The question addressed here is which share of Nb replaced by Ta brings the mean nearest-neighbour distance of Nb (bcc) to 2.8333 Å, to within 0.0006 Å, and it is answered by a series of PBEsol calculations with VASP. Runs are available at 0, 25, 50, 75 and 100 % and at no other setting.

A first calculation at 100 % gives a value of 2.8425 Å.

The extreme setting used in the first run produced a value that was too high, which leaves only one side of the range open. The run with 75 % follows and gives 2.8394 Å.

Fitting a straight line to the last two results suggests a setting of about 26 %. The run at 25 %, which is closest to this estimate, gives 2.8335 Å.

That is close enough to the target, so the search stops at this point, having taken three runs.